For Ge (diamond), the bulk modulus should come to 68.2 GPa, within 1.0 GPa, and the task is to find the share of Ge replaced by Si that does this. Calculations are made with PBEsol in GPAW 26.7.0. The calculations can be set up at 0, 37.5, 50, 87.5 and 100 %, and at no other settings.

First run: at 100 %, the value is 93.6 GPa. The value from the first run, taken at an end of the range, was too high. The settings left to try all lie on the same side of it. Of these, 50 % is next, with a result of 81.6 GPa. The last step went the right way but not far enough, so the next run is at 37.5 %. It gives 78.3 GPa. That moved toward the target without reaching it. Going further, to 0 %, gives 68.2 GPa. This lies within the tolerance of the target, so the search ends here.